# Matching a wanted minimum direct gap within crystals that contain niobium

There are 8 candidates, all crystals that contain niobium. The goal is a minimum direct gap of 1.70 eV, with a tolerance of 0.05 eV. Calculations use vdW-DF-cx in VASP, one crystal at a time. Before these calculations, each structure was relaxed with PBE.

The mean atomic mass of all candidates is already at hand:

\begin{tabular}{lr}
\hline
candidate & mean atomic mass (u) \\
\hline
Ba2NbGaO6 (Pmm2) & 53 \\
YNbO4 (P2/c) & 41 \\
TaNbAg2O6 (R-3) & 59 \\
Li2TaNbO6 (R-3) & 38 \\
Na2TaNbO6 (R-3) & 42 \\
NbNO (P2\_1/c) & 41 \\
K2TaNbO6 (Fm-3m) & 45 \\
Nb2RuWO8 (Cmm2) & 50 \\
\hline
\end{tabular}

Earlier results for crystals that contain niobium show a trend. Those with a higher mean atomic mass mostly have a smaller minimum direct gap. This guides the choice. First up: Nb2RuWO8, with a calculated minimum direct gap of 0.21 eV. That is too low. The next candidate has a lower mean atomic mass: Li2TaNbO6, at 38 u. It gives 2.83 eV. By a linear estimate, the target lies near a mean atomic mass of 43 u. The next candidate is Na2TaNbO6 (42 u), the closest left. It gives 2.22 eV. A straight line through the last two results puts the target at a mean atomic mass of about 45 u. Of the remaining candidates, K2TaNbO6 comes nearest, at 45 u. It gives 1.73 eV. This is the crystal that was looked for. The search took four runs.